Target: a density of 6.82 g/cm³, within 0.40 g/cm³. Candidates: 15 crystals that contain titanium. Method: PBE in the unnamed plane-wave code, one calculation per candidate.

Each candidate's mean atomic mass is already available. Here they are.

| candidate | structure | mean atomic mass (u) |
|---|---|---|
| TiH5 | P4/mmm | 9 |
| Ti5W | P-6m2 | 71 |
| Hf2TiN3 | P-3m1 | 74 |
| ZrTi5C6 | Pmmm | 34 |
| TiTa | rock salt | 114 |
| TiClF | P6_3mc | 34 |
| Ti2NiSi3 | Pmmn | 40 |
| Ti2C | P4/nmm | 36 |
| TiPt3 | ReO3 type | 158 |
| TiB2 | P4/mmm | 23 |
| Zr3TiB4 | P-6m2 | 46 |
| Ti3Ta5 | P4/mmm | 131 |
| NaTiPt2 | P4/mmm | 115 |
| Cs2Ti | P4/mmm | 105 |
| TiW3 | Cu3Au type | 150 |

Among crystals that contain titanium, a higher mean atomic mass has mostly gone with a higher density in earlier results. That is used here to pick candidates. The first candidate is TiPt3, with a density of 10.05 g/cm³. Above target. Next is NaTiPt2, chosen for its lower mean atomic mass (115 u), and it gives 10.96 g/cm³. The result for NaTiPt2 moved away from the target, against the rule of thumb, so mean atomic mass is not all that counts. The search goes on. Since the value is above the target, a crystal with a lower mean atomic mass is chosen next. This is Hf2TiN3 (74 u), which gives 11.15 g/cm³. Against the rule of thumb, Hf2TiN3 took the result further from the target. Clearly mean atomic mass is not the whole story, and we continue. Since the value is above the target, a crystal with a lower mean atomic mass comes next. TiH5, whose mean atomic mass is 9 u, yields 1.99 g/cm³. That is too low, so a crystal with a higher mean atomic mass is next: Ti5W, whose mean atomic mass is 71 u. It gives 6.87 g/cm³. This crystal meets the target, so the search is done.